The share of Sn replaced by Ge at which the lattice parameter c of LiSnNO (Pca2_1) reaches 5.140 Å, within 0.020 Å, is sought by calculations with MACE-MPA-0 in MACE. No settings other than 0, 25, 50, 75 and 100 % were considered in the runs.

The search is started at 100 %, which gives 5.042 Å. Since the value at the extreme setting was already too low, the search is limited to the settings on one side. 75 % is tried next and gives 5.145 Å. The target of 5.140 Å is met within the tolerance, and the search is stopped. For exactly 5.140 Å, interpolation between the runs suggests a setting of about 76.2 %.